Among 13 crystals that contain aluminium, I looked for one with a formation energy of -0.43 eV/atom, within 0.04 eV/atom, calculating the formation energy with r2SCAN in VASP for one candidate at a time. As a starting point, here are the mean nearest-neighbour distances of the candidates from earlier calculations.

| candidate | structure | mean nearest-neighbour distance (Å) |
|---|---|---|
| AlIn5P6 | Pmm2 | 2.4900 |
| Ti3AlC2 | P6_3/mmc | 2.2320 |
| Al3Ga3SbAs3P2 | Cm | 2.4217 |
| ZnAlAsS | R3m | 2.3576 |
| Al2Cu3S6 | R3 | 2.2278 |
| Al4Sb3As | Amm2 | 2.5767 |
| SrAlSi | P-6m2 | 2.7780 |
| Al8NiAg7 | Pm-3m | 2.6667 |
| AlIrMo6 | P-4m2 | 2.5421 |
| AlIn4Sb4As | R-3m | 2.9189 |
| Al5GaSb2P4 | Cm | 2.4169 |
| Al2GaInSe6 | P-3m1 | 2.5211 |
| Al3InN4 | Cm | 1.9201 |

Among crystals that contain aluminium, a larger mean nearest-neighbour distance has mostly gone together with a higher formation energy in earlier results, and this guided the search. For AlIrMo6, the first candidate, the result was -0.17 eV/atom. That is too high, so I took a crystal with a smaller mean nearest-neighbour distance next: Al5GaSb2P4, with a mean nearest-neighbour distance of 2.4169 Å. It gave -0.49 eV/atom. On a straight line through the two latest results, the target corresponds to a mean nearest-neighbour distance of about 2.4404 Å. Among the remaining crystals, Al3Ga3SbAs3P2 is closest at 2.4217 Å. It gave -0.48 eV/atom. The result being too low, the next candidate was AlIn5P6, which has a larger mean nearest-neighbour distance (2.4900 Å). It gave -0.43 eV/atom. This is the crystal I was looking for, so the search ends here.